For SrCl2 (fluorite), we look for the thickness of a film with (110) faces at which the ionisation energy comes to 6.265 eV, allowing a deviation of 0.010 eV. Each run uses r2SCAN in the unnamed plane-wave code. Calculations are available only at the following settings: 7.3, 12.2, 17.1 and 22 Å.

To start, we try 22 Å, which gives 6.466 eV. Here the first result is too high, and it came from an extreme setting. That leaves settings on one side only. Taking 12.2 Å next, we obtain 6.433 eV. Still short of the target, so we continue to 7.3 Å, which gives 6.265 eV. With this result inside the tolerance, the search ends after three runs.